Calculations with LDA in SIESTA 5.4.2 are used to identify which of 8 films that contain oxygen reaches an ionisation energy of 4.6 eV, within 0.1 eV, by taking the candidates one at a time.

The mean nearest-neighbour distance of every candidate is already known from earlier calculations, as the following table shows.

| candidate | crystal structure | film | mean nearest-neighbour distance (Å) |
|---|---|---|---|
| HfSiO4(110) | I4_1/amd | 9.3 Å | 1.708 |
| CaMnO3(100) | Pnma | 7.9 Å | 1.899 |
| HfSO(001) | P2_13 | 8.4 Å | 2.125 |
| HfO2(100) | P4_2/nmc | 7.0 Å | 1.989 |
| SiO2(001) | rutile | 8.1 Å | 1.690 |
| K2PdO2(010) | Immm | 10.5 Å | 2.199 |
| K2SCl2O5(010) | – | 11 Å, S at the surface | 1.788 |
| MgO(001) | rock salt | 10.5 Å | 2.083 |

Earlier results for films that contain oxygen show that those with a larger mean nearest-neighbour distance mostly have a lower ionisation energy. This trend guides the choice of which candidate to try next. Our first calculation is for HfO2(100), and it returns an ionisation energy of 6.0 eV. Being above the target, the result points toward a larger mean nearest-neighbour distance, so we calculate K2PdO2(010) (2.199 Å) and find 2.1 eV. If the last two results are joined by a straight line, the target falls at a mean nearest-neighbour distance of about 2.064 Å. The nearest candidate still available is MgO(001), at 2.083 Å, with a result of 5.4 eV. From the last two points, a straight line reaches the target at a mean nearest-neighbour distance of about 2.111 Å. We therefore calculate HfSO(001), whose mean nearest-neighbour distance of 2.125 Å is closest, and obtain 5.2 eV. At this point the search comes to an end without finding the crystal it was after. Both the guiding rule and the earlier results indicate a mean nearest-neighbour distance between 2.125 Å and 2.199 Å, but among the candidates not yet tried there is none whose mean nearest-neighbour distance lies between these bounds. The closest of the computed values was that of HfSO(001), namely 5.2 eV.